The question was which thickness of a film with (110) faces brings the minimum direct gap of MgO (zinc blende) to 3.81 eV, give or take 0.01 eV. I answered it with r2SCAN runs in VASP. We can only run it at 6.5, 11.4, 16.3 and 21.2 Å.

The starting point was 21.2 Å, which gave 3.84 eV.

The value from the first run was too high, and that run already used an extreme setting. So the search can only go one way. 16.3 Å comes next and gives 3.81 eV. This lies within the tolerance of the target. The search took two runs.